GFN1-xTB calculations in tblite are used to find the biaxial strain in the (001) plane at which the volume per atom of Al4As3P (Amm2) equals 21.14 Å³ to within 0.03 Å³. Runs are available at -2.4, -1.6, -0.8 and 0 % and at no other settings.

The first run, at 0 %, gives 21.54 Å³.

The value obtained so far is too high. Since stretching a crystal usually gives it more volume, the next run uses -0.8 %, which gives 21.39 Å³.

A straight line through the last two runs reaches the target at about -2.13 %. The nearest available setting is -2.4 %, which gives 21.07 Å³.

Between -2.4 % and -0.8 % the result crosses the target, so the next run is at -1.6 %. It gives 21.24 Å³.

Since -2.4 % and -1.6 % are neighbours among the available settings and the target of 21.14 Å³ lies between their results, there is nothing further to try. Neither result is within the tolerance. The nearer one belongs to -2.4 %, at 21.07 Å³. Interpolating linearly between them, the target would be met at roughly -2.07 %.